Which biaxial strain in the (110) plane gives Sn (diamond) a density of 5.276 g/cm³, within 0.007 g/cm³? We find out by calculation with PET-OMat-S in UPET. Runs are available only at -1, -0.5, 0, +0.5 and +1 %.

The search starts at -1 %, which gives 5.422 g/cm³. At this point the value is too high. A known fact helps here: stretching a crystal usually lowers its density. It points the search toward -0.5 %. The value for -0.5 % is 5.388 g/cm³. Draw a straight line through the last two results. It meets the target near +1.15 %. We run the nearest setting, +1 %, and get 5.279 g/cm³. This meets the target within the tolerance. The search took three runs.